Matching a wanted density within a set of crystals of space group P31m

Among 10 crystals of space group P31m, a crystal with a density of 5.7 g/cm³, within 0.1 g/cm³, is sought. The candidates are calculated individually with MACE-MPA-0 in MACE. For all candidates, the mean atomic mass is available in advance, as follows.

| candidate | mean atomic mass (u) |
|---|---|
| Ga6As3P2N | 60 |
| Mg6TeSe5 | 56 |
| In6Sb5N | 109 |
| Ga6Sb3AsP2 | 77 |
| Mg6Te5Se | 72 |
| Mg3Si2GeN6 | 24 |
| In6As3P2N | 82 |
| MgZn2O3 | 34 |
| Al6As3P2N | 39 |
| Al5GaN6 | 24 |

The selection is guided by a trend seen in earlier results for crystals of space group P31m: those with a higher mean atomic mass tend to have a higher density.

1. The first result, for Al6As3P2N, is 3.3 g/cm³.
2. The value lies below the target. Moving to a higher mean atomic mass, the next choice is In6Sb5N (mean atomic mass: 109 u), with the result 5.8 g/cm³.

After two runs, In6Sb5N is found to meet the target of 5.7 g/cm³, with 5.8 g/cm³.